Biaxial strain in the (111) plane needed for a given band gap in CsSnBr3 (cubic perovskite)

Search over biaxial strain in the (111) plane for CsSnBr3 (cubic perovskite). Target band gap: 0.624 eV ± 0.006 eV. Method GLLB-SC, program GPAW 26.7.0. Structures were relaxed beforehand with PBEsol. The available settings are -1.2, 0, +1.2 and +2.4 %, and no others can be run.

The starting run, at 0 %, yields 0.727 eV. Too high, and the direction is not yet known. Second run at +2.4 %: 0.747 eV. The result moved away from the target, so -1.2 %, on the other side, is next: 0.622 eV. Done: 0.622 eV at -1.2 %. Three runs in all.